## The biaxial strain in the (0001) plane at which GaN (wurtzite) attains a given density

Calculations with PBE in CP2K 2026.2 serve to find the biaxial strain in the (0001) plane at which the density of GaN (wurtzite) equals 5.92 g/cm³ within 0.01 g/cm³. Calculations are available only at -1, -0.5, 0, +0.5 and +1 %.

The first run, at 0 %, gives 5.86 g/cm³. The result is too low, and because stretching a crystal usually lowers its density, the search moves to -1 %, where the value is 5.95 g/cm³. A linear estimate from the last two runs puts the target near -0.67 %. The closest setting available is -0.5 %, which gives 5.90 g/cm³. Between the neighbouring settings -1 % and -0.5 % the value passes through the target of 5.92 g/cm³, but neither result is within the tolerance. Of the two, -0.5 % comes closest, with 5.90 g/cm³. Interpolating linearly, the target would be reached near -0.70 %.